Among 8 crystals that contain beryllium, which has a basal-plane phonon-limited hole mobility at 300 K of 60.2 cm²/(V s)? We accept a deviation of 10.0 cm²/(V s). The basal-plane phonon-limited hole mobility at 300 K comes from r2SCAN calculations in VASP, one candidate at a time. Mobilities combine HSE06 bands (VASP) with GGA electron–phonon couplings (Quantum ESPRESSO). The band gap of every candidate is known from earlier calculations. The table lists them.

<table>
<tr><th>candidate</th><th>structure</th><th>band gap (eV)</th></tr>
<tr><td>ZnBeS2</td><td>I-42d</td><td>3.6</td></tr>
<tr><td>BeSiN2</td><td>I-42d</td><td>4.2</td></tr>
<tr><td>Be2SeS</td><td>P-4m2</td><td>3.0</td></tr>
<tr><td>ZnBeSe2</td><td>I-42d</td><td>3.2</td></tr>
<tr><td>BeGeN2</td><td>I-42d</td><td>3.8</td></tr>
<tr><td>ZnBeTe2</td><td>P3m1</td><td>2.1</td></tr>
<tr><td>Zn2BeSeS2</td><td>I-4m2</td><td>3.0</td></tr>
<tr><td>Be2TeSe</td><td>P-4m2</td><td>2.3</td></tr>
</table>

Earlier results on crystals that contain beryllium show band gap and basal-plane phonon-limited hole mobility at 300 K moving in opposite directions in most cases. So a larger band gap points to a lower basal-plane phonon-limited hole mobility at 300 K.

The first calculation, for Zn2BeSeS2, gives a basal-plane phonon-limited hole mobility at 300 K of 97.4 cm²/(V s). The value is too high. Next comes ZnBeSe2, whose band gap is larger, at 3.2 eV. It gives 84.2 cm²/(V s). Assuming a straight line through the last two results, the target lies at a band gap of about 3.6 eV. We pick ZnBeS2, whose band gap of 3.6 eV is closest, and get 51.5 cm²/(V s). So this crystal is the one. The search took three runs.